# Crystals that contain carbon: looking for a chosen degree of spin polarisation near the Fermi level

Here the task is to find, among 9 crystals that contain carbon, a crystal whose degree of spin polarisation near the Fermi level is 28 %, with a tolerance of 1 %. Each candidate is calculated separately with rSCAN, running VASP. The geometries used here come from an earlier relaxation with PBEsol, which is a different method.

For every candidate the mean atomic mass is known in advance, as the following table shows.

| candidate | structure | mean atomic mass (u) |
|---|---|---|
| TiSiSnC | Pmm2 | 51.7 |
| Mn6GaSnC2 | P4/mmm | 54.2 |
| HfCrCN | R3m | 64.1 |
| Ca3TiAs2C | P-6m2 | 47.1 |
| Mn6InSnC2 | P4/mmm | 58.7 |
| Mn6AlSnC2 | P4/mmm | 49.9 |
| Mn6SiSnC2 | P4/mmm | 50.0 |
| VSiSnC | P3m1 | 52.4 |
| TaCrC2 | R-3m | 64.2 |

Within crystals that contain carbon, earlier results point to a trend: the mean atomic mass and the degree of spin polarisation near the Fermi level mostly increase together. I choose the next candidate with this in mind.

Starting with Mn6AlSnC2, I get 23 %. The result is too low. The next candidate should have a higher mean atomic mass, so I take VSiSnC, with 52.4 u, and obtain 42 %. A linear estimate from the last two runs gives a mean atomic mass of about 50.6 u. The closest candidate still available is Mn6SiSnC2, at 50.0 u, and it comes out at 28 %. The result lies within the tolerance of the target, which makes this the crystal I wanted.